Using revTPSS in VASP 6.6.1, calculate the Debye temperature of 8 crystals that contain lead one by one until one comes to 440 K within 10 K. The candidates and their volumes per atom, known from earlier runs:

```
candidate                   volume per atom (Å³)
PbTiO3 (cubic perovskite)                  12.32
PbS (rock salt)                            26.27
SnPbTeS (P4/mmm)                           29.61
PbTe (rock salt)                           34.16
PbZrO3 (cubic perovskite)                  14.47
PbSe (rock salt)                           28.98
CsPbBr3 (cubic perovskite)                 42.23
HfPbO3 (cubic perovskite)                  14.06
```

Past results for crystals that contain lead: where the volume per atom is larger, the Debye temperature is mostly lower. Choosing candidates on that basis.

For PbSe, taken first, the calculated Debye temperature is 201 K.

Going to a smaller volume per atom because the value is too low: PbTiO3, volume per atom 12.32 Å³, result 510 K.

From a linear estimate the target should lie at a volume per atom of about 16.09 Å³. The nearest candidate still untried is PbZrO3, at 14.47 Å³, which gives 438 K.

Match found: this is the crystal that was looked for. Search closed.